### Finding the pressure that gives Si2GeSnO8 (Imm2) a target lattice parameter c

Goal: a lattice parameter c of 5.725 Å (tolerance 0.003 Å) for Si2GeSnO8 (Imm2), by adjusting the pressure. Method: TPSS in VASP 6.6.1. My runs are restricted to a fixed set of settings, namely 0, 5, 10 and 15 GPa.

Starting point: 0 GPa, result 5.781 Å. So far the result is too high. It is known that pressure usually shortens the lattice parameters. On that basis I continued with 10 GPa, which gave 5.743 Å. A straight line through the last two runs reaches the target at about 14.7 GPa. The nearest available setting is 15 GPa, which gave 5.724 Å. The result lies within the tolerance of the target, so no further runs are needed.